Using PET-MAD-S 1.6 in UPET, we calculate the Young's modulus of 12 crystals of space group P4/mmm one at a time until one lies within 8.00 GPa of 176.76 GPa. Previous calculations provide the volume per atom of each candidate. The table lists them.

\begin{tabular}{lr}
\hline
candidate & volume per atom (Å³) \\
\hline
AlMo3 & 15.271 \\
InPt6As & 15.797 \\
Ba3ZnP2S & 33.381 \\
GaPb2SbO6 & 12.571 \\
Li3TlTeSe2 & 26.665 \\
SnPbTeS & 29.883 \\
Sr2VAlO6 & 11.006 \\
Ti3Ru2W & 15.006 \\
NaSc2AgSe4 & 21.535 \\
Y2PCl3 & 27.148 \\
CdSn2PbS4 & 24.213 \\
TiAl & 16.096 \\
\hline
\end{tabular}

Earlier results for crystals of space group P4/mmm show that those with a larger volume per atom mostly have a lower Young's modulus. This guides the choice of the next candidate. Starting with NaSc2AgSe4, we get 113.57 GPa. The value is too low. InPt6As, with a smaller volume per atom of 15.797 Å³, comes next and gives 106.29 GPa. InPt6As went the wrong way relative to the target. The volume per atom does not tell the whole story, so the search continues. Since the value is below the target, the next choice is Sr2VAlO6, whose volume per atom is smaller at 11.006 Å³. The result is 302.18 GPa. The last two results, joined by a straight line, point to a volume per atom near 14.073 Å³. Running Ti3Ru2W, whose volume per atom of 15.006 Å³ is the nearest among those left, gives 205.06 GPa. The value is too high. AlMo3, with a larger volume per atom of 15.271 Å³, comes next and gives 171.36 GPa. AlMo3 reaches 171.36 GPa, close enough to 176.76 GPa, after five runs.